### Which of the crystals of space group Pbcn that contain oxygen reaches the wanted maximum zone-centre phonon frequency without LO shift

This section follows a search through 10 crystals of space group Pbcn that contain oxygen for a maximum zone-centre phonon frequency without LO shift of 713.53 cm⁻¹, with a tolerance of 7.00 cm⁻¹, where each candidate was calculated in turn with PBEsol in the unnamed code. For each candidate, the volume per atom is already known from previous calculations and is shown below.

| candidate | volume per atom (Å³) |
|---|---|
| SnO2 | 11.9 |
| NbAlO4 | 10.0 |
| In2O3 | 12.3 |
| TaAlO4 | 10.0 |
| ZnTe2O5 | 14.5 |
| GeO2 | 9.2 |
| LaSbO4 | 15.0 |
| TiO2 | 10.1 |
| HfO2 | 12.2 |
| SiO2 | 7.7 |

Among crystals of space group Pbcn that contain oxygen, a larger volume per atom has mostly gone along with a lower maximum zone-centre phonon frequency without LO shift in earlier results, which served as a guide in this search.

The first candidate is TiO2, whose maximum zone-centre phonon frequency without LO shift comes out as 805.89 cm⁻¹. Being too high, the result leads to In2O3, a candidate with a larger volume per atom of 12.3 Å³. Its calculation gives 597.57 cm⁻¹. The two most recent results, joined by a straight line, point to a volume per atom near 11.1 Å³, and SnO2, with 11.9 Å³ the closest of those left, gives 713.02 cm⁻¹. That matches 713.53 cm⁻¹ within the tolerance, so this crystal is the one being looked for.